# Target mean nearest-neighbour distance of AlGa2InSb4 (Pmm2): determination of the biaxial strain in the (001) plane

Calculations with LDA in SIESTA 5.4.2 determine the biaxial strain in the (001) plane at which the mean nearest-neighbour distance of AlGa2InSb4 (Pmm2) comes to 2.6584 Å, within 0.0010 Å. The choice of setting is restricted to -2.4, -1.6, -0.8 and 0 %.

At 0 %, the first result is 2.6664 Å.

With the value too high and given that stretching a crystal usually moves its atoms apart, the next run uses -0.8 %. It gives 2.6589 Å. This meets the target within the tolerance, and no further runs are needed.